## Finding the volume per atom that gives Hf (diamond) the wanted pressure

We looked for the volume per atom at which the pressure of Hf (diamond) comes to 1.2 GPa, give or take 0.2 GPa. All runs were done with RPBE in the unnamed code. We only have calculations at 33.872, 35.345, 36.817 and 38.29 Å³, so those are the settings to choose from.

We start at 36.817 Å³, which gives 0.0 GPa. So far the result is too low. We know that a smaller volume means a higher pressure, so the search moves to 33.872 Å³. That run gives 2.6 GPa.

From the last two runs, a linear estimate gives roughly 35.5 Å³. The next run is at 35.345 Å³, the nearest available, and gives 1.2 GPa. This is close enough to the target of 1.2 GPa, and the search ends after three runs.